Finding the biaxial strain in the (0001) plane at which the maximum zone-centre phonon frequency without LO shift of Ni2AsP (P-6m2) is 353 cm⁻¹, within 1 cm⁻¹, took several LDA calculations in CP2K 2026.2, which I describe below. Bear in mind that the calculations can be set up at 0, +1, +2 and +3 % and at no other settings.

The first run, at 0 %, gave 326 cm⁻¹. With the first run at the very end of the range and its value too low, there was just one direction left to go. +2 % came next and gave 345 cm⁻¹.

Drawing a straight line through the last two results puts the target at roughly +2.8 %. The closest setting I could use was +3 %, and there the result was 353 cm⁻¹. Since this lies within the tolerance, the search was complete after three runs.